At which thickness of a film with (010) faces does the density of states near the Fermi level of TiW (Cmmm) reach 1.415 states/eV per atom, within 0.010 states/eV per atom? Calculations with PBEsol in GPAW answer this. Keep in mind that the crystal can be computed at 4.5, 6.8, 9 and 11.3 Å only.

The first run, at 11.3 Å, gives 1.378 states/eV per atom. Next comes 6.8 Å, which gives 1.546 states/eV per atom. It is chosen because the first run, made at the extreme setting, gave a value that was too low, so only settings on the opposite side are left to try.

Since the target falls between the values found at 6.8 Å and 11.3 Å, we try 9 Å, which lies between them, and obtain 1.418 states/eV per atom. This meets the target of 1.415 states/eV per atom within the tolerance, and the search ends.